Which of 10 crystals that contain silicon comes to a maximum zone-centre phonon frequency without LO shift of 429 cm⁻¹, give or take 30 cm⁻¹? To find out, PBEsol calculations in Quantum ESPRESSO 7.5 are run for one candidate at a time. The following table gives, for each candidate, the mean nearest-neighbour distance obtained in earlier calculations.

```json
[
  {"candidate": "Ti2SiGeO8 (I-4m2)", "mean nearest-neighbour distance (Å)": 1.733},
  {"candidate": "SnSiO4 (F-43m)", "mean nearest-neighbour distance (Å)": 1.663},
  {"candidate": "Ba2Si (Pnma)", "mean nearest-neighbour distance (Å)": 3.274},
  {"candidate": "SiSe2 (P3_221)", "mean nearest-neighbour distance (Å)": 2.302},
  {"candidate": "SrCu2Si2 (I4/mmm)", "mean nearest-neighbour distance (Å)": 2.559},
  {"candidate": "RuSi (CsCl type)", "mean nearest-neighbour distance (Å)": 2.519},
  {"candidate": "SiPb2 (fluorite)", "mean nearest-neighbour distance (Å)": 3.023},
  {"candidate": "NiRuSi (half-Heusler)", "mean nearest-neighbour distance (Å)": 2.361},
  {"candidate": "ZrSiO4 (F-43m)", "mean nearest-neighbour distance (Å)": 1.681},
  {"candidate": "HfSiC2 (R3m)", "mean nearest-neighbour distance (Å)": 1.963}
]
```

Earlier results for crystals that contain silicon show that those with a larger mean nearest-neighbour distance mostly have a lower maximum zone-centre phonon frequency without LO shift, and this guides the choice of candidates.

The first candidate is SnSiO4, with a calculated maximum zone-centre phonon frequency without LO shift of 1084 cm⁻¹. As the result is too high, the search moves to a larger mean nearest-neighbour distance and takes SrCu2Si2 (2.559 Å), which comes out at 348 cm⁻¹. The last two results, taken on a straight line, point to a mean nearest-neighbour distance of about 2.460 Å, so RuSi is chosen, whose mean nearest-neighbour distance of 2.519 Å is closest among those left. It gives 236 cm⁻¹. For RuSi the result departed from the target against expectation, showing that the mean nearest-neighbour distance is only part of the picture. The search carries on from here. To bring the result up, a crystal with a smaller mean nearest-neighbour distance is needed, and SiSe2, with a mean nearest-neighbour distance of 2.302 Å, gives 429 cm⁻¹. With this the result falls inside the tolerance, which identifies the crystal that was looked for.